At which strain along [0001] under uniaxial stress does the uniaxial stress of Ge7Pb (P3m1) reach −0.99 GPa, within 0.20 GPa? PBE calculations in GPAW are used to find out. Only -2, -1, +1 and +2 % can be used as settings for the runs.

A first calculation at +2 % returns 2.02 GPa. The current value is too high. It is known that more stretching needs more tensile stress. Accordingly, +1 % comes next and yields 1.06 GPa. A straight line through the last two runs reaches the target at about −1.1 %. The nearest available setting is −1 %, which gives −1.07 GPa. The tolerance is met, and the search concludes.